Finding the pressure that gives NaCl (rock salt) a chosen Debye temperature

Runs with PBEsol in Quantum ESPRESSO 7.5 are used to find the pressure that brings the Debye temperature of NaCl (rock salt) to 358.64 K, within 3.00 K. The choice is limited to 0, 2, 4 and 6 GPa, since runs are possible only there.

A first run at 2 GPa yields 333.46 K. This is too low, and one run does not show which way to go, so a second run follows at 4 GPa. It gives 351.22 K.

The target is still further on, so 6 GPa comes next. It gives 365.74 K. No setting meets the target of 358.64 K. It lies between the results for 4 GPa and 6 GPa, and the closer of these is 6 GPa with 365.74 K. Linear interpolation places the target near 5.0 GPa.

The complete set of runs, in chronological order, is given in the table.

```
pressure (GPa),elastic Debye temperature (K)
2,333.46
4,351.22
6,365.74
```